### Finding the biaxial strain in the (001) plane that gives HfSiSn2O8 (Pmmm) a chosen minimum direct gap

The question is at which biaxial strain in the (001) plane the minimum direct gap of HfSiSn2O8 (Pmmm) reaches 3.707 eV, within 0.030 eV. Calculations with HSE06@PBE in GPAW answer it. These calculations start from structures relaxed with r2SCAN. Runs are available only at the following settings: -2, -1, 0, +1 and +2 %.

A first calculation at 0 % yields 3.548 eV.
The target is higher. With one run only, the way to go is unclear. The next run is at +2 %. It gives 3.201 eV.
A linear estimate from the last two runs puts the target near −0.9 %. The run is made at −1 %, the closest setting. The result is 3.714 eV.
This is close enough to the target. No further runs are needed.